This section locates, by optB88-vdW calculations in SIESTA, the biaxial strain in the (001) plane for which the density of Li2WO4 (spinel) equals 5.51 g/cm³ within 0.02 g/cm³. Calculations are available only at -2.4, -1.2, 0, +1.2 and +2.4 %.

We begin at −2.4 %, which gives 5.76 g/cm³. The value so far is too high. Since stretching a crystal usually lowers its density, the next run used −1.2 %, which gave 5.69 g/cm³. A straight line through the last two runs reaches the target at about +1.9 %. The nearest available setting, +2.4 %, gives 5.48 g/cm³. Since the results at −1.2 % and +2.4 % bracket the target, we run at +1.2 %, between the two, and obtain 5.56 g/cm³. Between +1.2 % and +2.4 %, two adjacent settings, the result passes through 5.51 g/cm³ without either run falling within the tolerance. The search thus ends without a match. The nearest result, 5.48 g/cm³, belongs to +2.4 %, and interpolation places the target at about +2.0 %.